Search for the biaxial strain in its plane that gives GeSn3Se7S (single layer) a target mean nearest-neighbour distance

The question is at which biaxial strain in its plane the mean nearest-neighbour distance of GeSn3Se7S (single layer) reaches 2.6658 Å, within 0.0020 Å. Calculations with MACE-MPA-0 in MACE answer it. No runs can be made at settings other than -1, 0, +1 and +2 %.

A first run at 0 % gives 2.6422 Å. Status: the value is too low. Known relation: stretching a crystal usually moves its atoms apart. Next setting: +2 %. Result: 2.6660 Å. This matches the target of 2.6658 Å closely enough. The search ends. By interpolation, the setting for exactly 2.6658 Å is about +1.98 %.